**Setting the minimum direct gap of LiTaO3 (R3c) through the biaxial strain in the (10-10) plane**

You want to know what biaxial strain in the (10-10) plane brings the minimum direct gap of LiTaO3 (R3c) to 4.402 eV, give or take 0.007 eV. I find out with r2SCAN+D3(BJ) in the unnamed code. I relaxed the crystal structures beforehand with r2SCAN, a different method from the one behind these values. I can run the calculations at -1.6, -0.8, 0, +0.8 and +1.6 % and at no other settings.

At 0 %, the first run comes out at 4.381 eV.

That is too low, and one run does not tell me which way to go, so I make a second run at -1.6 %. It gives 4.421 eV.

From the last two runs, a linear estimate gives about -0.84 %. The nearest available setting is -0.8 %, and there I get 4.399 eV.

That result is close enough to 4.402 eV, and the search ends after three runs.

Here are all of those runs in one table, in the order I made them.

```
strain (%)  minimum direct gap (eV)
0                             4.381
-1.6                          4.421
-0.8                          4.399
```